Adjusting pressure to reach a target band gap in Cu2ZnSnS4 (I-4)

The aim is to find the pressure that brings the band gap of Cu2ZnSnS4 (I-4) to 0.77 eV, within a tolerance of 0.03 eV. The calculations are carried out with LDA in the unnamed code. Only the settings 0, 0.9, 2.1, 4.5, 9, 15, 22.5 and 30 GPa were available for the calculations.

Starting at 0 GPa, the calculation yielded 0.14 eV. Since the first run already sat at the end of the range and fell short of the target, the only settings left to test are on the opposite side. Setting 9 GPa was taken next and gave 0.38 eV.

According to a linear estimate based on the last two runs, the target lies at about 23.62 GPa. The nearest possible setting is 22.5 GPa, and it gave 0.65 eV. The last two results, joined by a straight line, indicate roughly 28.50 GPa. At 30 GPa, the closest setting, the result was 0.76 eV. The target is thus met within the tolerance, and the search concludes.